The task is to find the biaxial strain in the (100) plane that puts the density of Zr2HfTiS8 (C222) at 3.89 g/cm³, with a tolerance of 0.01 g/cm³. We calculate with PBE, using VASP. The available settings are -1.5, 0, +1.5 and +3 %. There are no runs at any other setting.

The first calculation, at 0 %, yields 3.95 g/cm³.

We know that stretching a crystal usually lowers its density. With the current value too high, that points to +1.5 %, and the run there gives 3.89 g/cm³. This lies within the tolerance of the target, and the search is done.